# The density of states near the Fermi level of crystals that contain niobium and the search for a match

Can one of 11 crystals that contain niobium reach a density of states near the Fermi level of 0.37 states/eV per atom? A match within 0.02 states/eV per atom counts. We test candidates one after another with PBEsol, run in GPAW. For each candidate, the table shows its known mean atomic mass.

```
candidate   structure  mean atomic mass (u)
NbWSiGe          Pmm2                  94.4
TaNbAl6          C2/m                  54.5
ScNbPt2          Amm2                 132.0
NbCrAlC         P-6m2                  46.0
BaZrNbPbO6       Pmmm                  62.5
Nb2Mo3           C2/m                  94.7
NbPt2            Immm                 161.0
Nb4BP2C         P-3m1                  57.0
TaNbMo3            Cm                 112.3
TaNb2CN2        P-6m2                  67.8
NbMo3            R-3m                  95.2
```

Among crystals that contain niobium, a higher mean atomic mass mostly goes with a higher density of states near the Fermi level, according to earlier results. The search uses this to pick the next candidate.

For TaNbMo3, the first candidate, the density of states near the Fermi level is 0.54 states/eV per atom. The result is above the target. We turn to a crystal with a lower mean atomic mass: BaZrNbPbO6, at 62.5 u. Its result is 0.31 states/eV per atom. Fitting a straight line to the last two results gives a mean atomic mass of about 75.5 u. So TaNb2CN2 is next, at 67.8 u. Its result is 0.41 states/eV per atom. So the search comes up empty. The wanted mean atomic mass should sit between 62.5 u and 67.8 u. That follows from the results so far and from the rule that guided the search. But none of the remaining candidates lies in that range. The closest was TaNb2CN2, with 0.41 states/eV per atom.